Which of 14 crystals that contain cadmium has an effective hole mass of 0.7 mₑ, within 0.1 mₑ, is determined by calculating the effective hole mass for one candidate at a time with PBEsol in VASP 6.6.1. Earlier calculations give the minimum direct gap of every candidate, as listed in the following table.

```
candidate,minimum direct gap (eV)
CdAg6Cl8 (Fm-3m),0.906
Cd7HgSe8 (Cm),0.312
ZnCd4Te5 (R3m),0.630
Cd5Te3Se2 (Cm),0.449
Mg2ZnCdO4 (Pmm2),2.120
HfCd2GeO6 (R3),2.070
In2CdF4 (I4/mmm),2.559
BeCd4Te5 (R3m),0.879
Be3CdSeS3 (Amm2),1.676
Zn2CdTeSe2 (P3m1),0.499
CdGeO3 (R-3c),1.082
Cd3SeS2 (R3),0.828
CsKCdSe2 (P-4m2),1.159
CdPbTeS (P3m1),1.051
```

A trend is known from earlier results for crystals that contain cadmium: a larger minimum direct gap mostly goes with a larger effective hole mass. It is applied here to guide the choice.

1. A value of 1.9 mₑ is calculated for the first candidate, CdGeO3.
2. A smaller minimum direct gap is sought because the last value is too high. The candidate Cd7HgSe8 (0.312 eV) is taken and gives 0.1 mₑ.
3. A straight-line estimate through the last two results gives a minimum direct gap of about 0.569 eV. The nearest remaining candidate, ZnCd4Te5 at 0.630 eV, yields 0.1 mₑ.
4. With the result too low, CdAg6Cl8 is calculated next, as its minimum direct gap of 0.906 eV is larger. The value obtained is 0.7 mₑ.

The crystal sought is thereby found, and no further candidates are examined.